Among 14 films that contain indium, a crystal with a surface energy of 0.71 J/m² within 0.05 J/m² is sought. The surface energy is calculated for one candidate at a time, with LDA in SIESTA.

Listed below is the mean nearest-neighbour distance of every candidate, as known from earlier calculations.

| candidate | crystal structure | film | mean nearest-neighbour distance (Å) |
|---|---|---|---|
| InCuSe2(110) | I-42d | 6.1 Å | 2.4157 |
| InAg(11-20) | WC type | 9.5 Å | 2.7954 |
| GaInTe5(100) | I-4 | 7.9 Å | 2.6727 |
| InAs(11-20) | wurtzite | 6.4 Å | 2.6157 |
| ScInN2(110) | P4/mmm | 6.9 Å | 2.2132 |
| Sc5InN6(100) | C2/m | 6.8 Å | 2.1915 |
| InBi(100) | P4/nmm | 9.8 Å | 3.0762 |
| GaInSb2(11-20) | P3m1 | 11.1 Å | 2.6723 |
| NbInO4(001) | P2/c | 10.3 Å | 1.9291 |
| In2O3(0001) | R-3c | 9.7 Å | 2.0775 |
| InNiAg(100) | I4mm | 7.9 Å | 2.5657 |
| InSb(11-20) | wurtzite | 4.6 Å | 2.7652 |
| InP(10-10) | wurtzite | 7.3 Å | 2.4903 |
| InCuTe2(110) | I-42d | 8.7 Å | 2.5777 |

A trend is known from earlier results for films that contain indium: a larger mean nearest-neighbour distance mostly goes with a lower surface energy. It is applied here to guide the choice.

The surface energy of ScInN2(110), taken first, comes out as 1.26 J/m². As the last value lies above the target, InNiAg(100), with a larger mean nearest-neighbour distance of 2.5657 Å, follows. It yields 1.66 J/m². The value obtained for InNiAg(100) moved in the wrong direction, so the mean nearest-neighbour distance alone does not decide the outcome. Further candidates are calculated. A larger mean nearest-neighbour distance is sought because the last value is too high. The candidate InBi(100) (3.0762 Å) is taken and gives 0.58 J/m². With the result too low, InAg(11-20) is calculated next, as its mean nearest-neighbour distance of 2.7954 Å is smaller. The value obtained is 0.72 J/m². The crystal sought is thereby found, and no further candidates are examined.